Question: which of 9 point defects in crystals that contain caesium reaches a substitution energy of 4.93 eV, within 0.20 eV? I compute candidates one by one using PBE in Quantum ESPRESSO.

Known changes in volume per atom from earlier calculations, one per candidate:

```
candidate   crystal structure                                                               defect  change in volume (%)
CsBe2BO3F2                R32                                           Ge-doped, cell of 36 atoms                  2.82
Cs2RbF3                  Fmmm  Se-doped, −1.2% biaxial strain in the (110) plane, cell of 30 atoms                  3.38
CsLiSO4                  P6_3                                           Rb-doped, cell of 28 atoms                 -1.68
CsCdF3       cubic perovskite                                           Ba-doped, cell of 40 atoms                  0.92
Cs2NaInF6               Fm-3m                                           Ca-doped, cell of 40 atoms                  1.40
Cs                        hcp                                           Ba-doped, cell of 36 atoms                 -2.09
CsHSO4                 P2_1/c                                            P-doped, cell of 28 atoms                  7.92
Cs2SnCl6                Fm-3m                                           Ba-doped, cell of 36 atoms                 -3.68
CsK3Cl4                  C2/m                                           Ba-doped, cell of 32 atoms                  1.25
```

Among point defects in crystals that contain caesium, a larger change in volume per atom has mostly gone with a higher substitution energy in earlier results. This guides which candidate I try next.

1. The search begins with Ba-doped Cs, with a substitution energy of 0.61 eV.
2. That is too low, so I turn to a crystal with a larger change in volume per atom: Se-doped Cs2RbF3, at 3.38 %. It gives 5.04 eV.

That puts it within the tolerance of the target, so this is the crystal sought, found after two runs.